At which biaxial strain in the (001) plane does the mean nearest-neighbour distance of Fe3Co3Pt2 (P-4m2) come to 2.575 Å, within 0.002 Å? This was answered with PBE calculations in VASP. Runs were possible only at -1, -0.5, 0, +0.5 and +1 %.

The first run, at 0 %, gave 2.597 Å. The value so far was too high. Since stretching a crystal usually moves its atoms apart, the next run used −1 %, which gave 2.574 Å. That met the target of 2.575 Å within the tolerance, which closed the search. By interpolation, the exact target of 2.575 Å lay at about −0.957 %.